# Screening of crystals with the wurtzite structure for a target band gap

Calculations with revPBE in Elk are made, candidate by candidate, to find which of 8 crystals with the wurtzite structure reaches a band gap of 1.781 eV within 0.080 eV. All structures had previously been relaxed using PBEsol. Values of mean atomic mass, already known, are tabulated for the candidates below.

```
candidate,mean atomic mass (u)
SnC,65.36
AlSb,74.37
AlP,28.98
InN,64.41
GeC,42.32
AlN,20.49
SiGe,50.36
SiC,20.05
```

The choice is guided by earlier results for crystals with the wurtzite structure, in which a higher mean atomic mass mostly came with a smaller band gap.

The first candidate is AlN, with a calculated band gap of 4.212 eV. A higher mean atomic mass is sought because the last value is too high. The candidate InN (64.41 u) is taken and gives 0.000 eV. A linear estimate from the last two results places the target at a mean atomic mass near 45.84 u. The closest remaining candidate is GeC, at 42.32 u, which yields 2.412 eV. By linear estimate, the target corresponds to a mean atomic mass of about 48.10 u. The next candidate is therefore SiGe, whose mean atomic mass is 50.36 u. It gives 0.503 eV. In total, four runs were made. According to the results and the rule of the search, the mean atomic mass of the wanted crystal should lie between 42.32 u and 50.36 u. Since no untried candidate has a value in that range, the search is stopped. The nearest result was that of GeC, 2.412 eV.